**Screening crystals of space group Fm-3m for a target minimum direct gap**

Of 8 crystals of space group Fm-3m, the aim was to identify one with a minimum direct gap of 2.837 eV, to within 0.070 eV. The minimum direct gap was obtained with BLYP in SIESTA 5.4.2, candidate by candidate.

Values of the volume per atom for all candidates came from earlier calculations and are shown below.

| candidate | volume per atom (Å³) |
|---|---|
| Ba2ZrTiO6 | 14.520 |
| Mg2FeH6 | 7.510 |
| Ba2LuNbO6 | 15.628 |
| K3ScCl6 | 32.700 |
| Ba2LaNbO6 | 17.350 |
| Ba2ScNbO6 | 14.774 |
| Cs3ScCl6 | 38.566 |
| Rb3ScCl6 | 35.293 |

The choice was guided by earlier results for crystals of space group Fm-3m, in which a larger volume per atom mostly went with a larger minimum direct gap.

The first candidate was K3ScCl6, whose minimum direct gap came out as 3.875 eV. Since the result was too high, the next candidate was chosen with a smaller volume per atom. This was Ba2LaNbO6 (17.350 Å³), which gave 2.932 eV. From the last two results, a straight line suggested a volume per atom of about 15.804 Å³. Among those left, Ba2LuNbO6 was nearest at 15.628 Å³, and its result was 2.850 eV. With this result the crystal being looked for had been found, after three runs.